### A target effective hole mass among crystals of space group R-3m

Which of 13 crystals of space group R-3m has an effective hole mass of 0.84 mₑ, within 0.04 mₑ? To find out, we run PBE calculations in FLEUR MaX-R8.1, one candidate per run. One thing to keep in mind is that the structures were relaxed beforehand with a different method, PBEsol. From earlier calculations we already know the band gap of each candidate:

| candidate | band gap (eV) |
|---|---|
| Ag2HCl | 0.315 |
| HfTiO4 | 1.539 |
| Cu3AgO2 | 0.731 |
| NaCrS2 | 0.999 |
| Sc2InBN4 | 1.253 |
| BaSnS2 | 1.321 |
| Li5BrCl4 | 5.282 |
| Mg6As3P | 0.673 |
| MgO | 4.127 |
| CaZnO2 | 2.850 |
| LiGaS2 | 1.252 |
| RbLuS2 | 2.206 |
| Rb2KAu3Sb2 | 1.095 |

Because earlier results for crystals of space group R-3m show a larger band gap mostly paired with a larger effective hole mass, the band gap guides which candidate to try.

First up is Sc2InBN4, at 0.72 mₑ. Below the target. Next is HfTiO4, whose band gap is larger at 1.539 eV, giving 0.64 mₑ. Here the rule of thumb fails, since HfTiO4 ends up further from the target, so something besides the band gap plays a part. A larger band gap should bring the value up, so RbLuS2 is chosen, with 2.206 eV. Its result is 0.50 mₑ. That didn't go as expected. With RbLuS2 we landed further from the target, so clearly the band gap isn't all that matters. We need a higher result, so we take MgO, with a larger band gap of 4.127 eV. The calculation gives 1.52 mₑ. Drawing a straight line through these two points, the target falls near a band gap of 2.846 eV. Closest among the remaining crystals is CaZnO2 (2.850 eV), which gives 0.83 mₑ. That matches 0.84 mₑ, so the search ends here after five runs.